We sought, among 11 crystals that contain hydrogen, a crystal with a band gap of 1.050 eV to within 0.200 eV. Candidates were calculated one after another with r2SCAN+D3(BJ) using GPAW. Structural relaxation had been carried out beforehand using r2SCAN.

The mean atomic mass of each candidate is already known and is listed below.

| candidate | mean atomic mass (u) |
|---|---|
| NaH (rock salt) | 12 |
| KCdHCO3 (P-6m2) | 30 |
| NaHF2 (R-3m) | 15 |
| CdH2 (rutile) | 38 |
| CsH (CsCl type) | 67 |
| CdAgHCO3 (P-6m2) | 40 |
| CsCdHCO3 (P-6m2) | 44 |
| MgH2 (rutile) | 9 |
| CdHClO (P6_3mc) | 41 |
| RbCdHCO3 (P-6m2) | 37 |
| CaHClO (P6_3mc) | 23 |

Earlier results for crystals that contain hydrogen show that those with a higher mean atomic mass mostly have a smaller band gap. This trend was used to guide the choice among the candidates.

1. The calculation for RbCdHCO3, taken first, gives 1.600 eV.
2. Since the result is too high, CdAgHCO3, whose mean atomic mass is higher at 40 u, was calculated next, giving 2.246 eV.
3. Contrary to the rule of thumb, the result for CdAgHCO3 moved away from the target, indicating that the mean atomic mass is not the only factor. To lower the result, we selected a crystal with a higher mean atomic mass: CsCdHCO3, at 44 u. Its calculation yields 1.210 eV.

As this value matches the target within the tolerance, the search ends with this crystal, after three runs in total.